## Setting the volume per atom of LiAlSi (half-Heusler) by pressure

This memo tracks a search on LiAlSi (half-Heusler). The pressure is varied until the volume per atom is 17.356 Å³ within 0.100 Å³. All runs use PBEsol in SIESTA. We can run at 0, 2.5, 5, 7.5 and 10 GPa and at no other setting.

The first run is at 7.5 GPa. It gives 15.781 Å³.

The last result was too low. The next step follows because pressure lowers the volume per atom. It is 5 GPa, which gives 16.228 Å³.

The last two points, joined by a straight line, hit the target near −1.3 GPa. Next run: 0 GPa. Result: 17.350 Å³.

The target was 17.356 Å³. This result is within the tolerance, so the search stops.